We sought the biaxial strain in the (0001) plane at which the minimum direct gap of CsMgCl3 (P6_3/mmc) reaches 6.546 eV, within 0.010 eV. The minimum direct gap was calculated with HSE06@PBE in GPAW 26.7.0. Before these calculations, the structures were relaxed with PBE. Only -3.6, -2.4, -1.2 and 0 % are available as settings for the runs.

The first run, at 0 %, gives 6.455 eV. The result of the first run was too low. That run used a setting at the end of the range, so only one side was left to search. With -1.2 %, the value was 6.522 eV. We went further in the same direction, to -2.4 %. This gives 6.586 eV. -2.4 % and -1.2 % are adjacent settings, and the target of 6.546 eV falls between their results. Neither result lies within the tolerance. The search therefore ends without a match. The nearest result is 6.522 eV, from -1.2 %. By linear interpolation, the target would be reached near -1.6 %.